# Finding the thickness of a film with (11-20) faces at which AlP (wurtzite) reaches a set surface energy

Using PBE in ABINIT, I search for the thickness of a film with (11-20) faces that gives AlP (wurtzite) a surface energy of 0.804 J/m², with a tolerance of 0.004 J/m². Only the following settings can be used for a run: 3.9, 7.8, 11.7 and 15.5 Å.

The run at 15.5 Å comes first and gives 0.818 J/m². Because the first run, at the end of the range, gave a value that was too high, I could only move in one direction. I chose 11.7 Å and obtained 0.815 J/m².

The last step went the right way but not far enough, so I run further on at 7.8 Å. It gives 0.806 J/m². The value is within the tolerance, which completes the search in three runs.

Below is the full list of runs described above, from first to last.

\begin{tabular}{lr}
\hline
thickness (Å) & surface energy (J/m²) \\
\hline
15.5 & 0.818 \\
11.7 & 0.815 \\
7.8 & 0.806 \\
\hline
\end{tabular}